We seek the thickness of a film with (110) faces at which TiNiCu (I4mm) attains a work function of 4.657 eV to within 0.009 eV, determining it through LDA calculations in Quantum ESPRESSO. Calculations are available only at 4.3, 6.5, 8.7 and 10.8 Å, so the answer has to be drawn from these settings.

A calculation at 8.7 Å provides the starting value of 4.806 eV. This value is too high, and since a single run cannot show which direction to take, a second run is made at 6.5 Å, giving 4.768 eV. The previous step fell short, though in the correct direction, and a run at 4.3 Å beyond it gives 4.656 eV. As this result falls within the tolerance around the target of 4.657 eV, the search stopped at this point.